### The minimum direct gap of BaTiO3 (R3m) as a function of biaxial strain in the (0001) plane

Calculations with PBEsol in Quantum ESPRESSO were used to determine the biaxial strain in the (0001) plane for which BaTiO3 (R3m) reaches a minimum direct gap of 2.79 eV, within 0.01 eV. Calculations are available only at 0, +0.5, +1 and +1.5 %, so the answer is limited to these settings.

The search began at 0 %, where the value is 2.67 eV. With the first run at an extreme setting giving too low a value, there was only one way to go, and +1 % was run next, giving 2.79 eV. This is within the tolerance, which ends the search after two runs.